Which biaxial strain in the (11-20) plane gives Nb4AlC3 (P6_3/mmc) a mean nearest-neighbour distance of 2.272 Å, to within 0.002 Å? PBE runs in VASP 6.6.1 settle this. Only the settings -2.25, -1.5, -0.75 and 0 % are available for runs.

First run: 0 %, giving 2.285 Å.
The result so far is too high. As stretching a crystal usually moves its atoms apart, the search moves to -0.75 %, which yields 2.271 Å.
The target 2.272 Å is met within the tolerance, and the search ends.
Exactly 2.272 Å would lie at about -0.696 %, by interpolation between runs.